Finding a crystal of chosen minimum optical phonon frequency among crystals with the Heusler structure

This brief searches 10 crystals with the Heusler structure for a minimum optical phonon frequency of 244.14 cm⁻¹ within 6.00 cm⁻¹. Candidates are calculated one by one with r2SCAN in the unnamed plane-wave code. Earlier calculations supply the volume per atom for the candidates, tabulated here.

| candidate | volume per atom (Å³) |
|---|---|
| Al2CuRh | 13.153 |
| Al2CuAg | 14.678 |
| Zn2AgAu | 15.499 |
| NbWMo2 | 16.172 |
| Li2TiAl | 14.693 |
| NaSrIn2 | 29.764 |
| TaCu2W | 14.236 |
| IrWGe2 | 14.574 |
| Ti2CrPt | 14.477 |
| MnAlCo2 | 11.340 |

The choice is guided by earlier results for crystals with the Heusler structure: where the volume per atom is larger, the minimum optical phonon frequency is mostly lower.

The first candidate is Ti2CrPt, with a minimum optical phonon frequency of 205.86 cm⁻¹.

As the value is below the target, MnAlCo2 is chosen next for its smaller volume per atom of 11.340 Å³. It yields 245.97 cm⁻¹.

That matches the target of 244.14 cm⁻¹ within the tolerance, so this is the crystal looked for, found after two runs.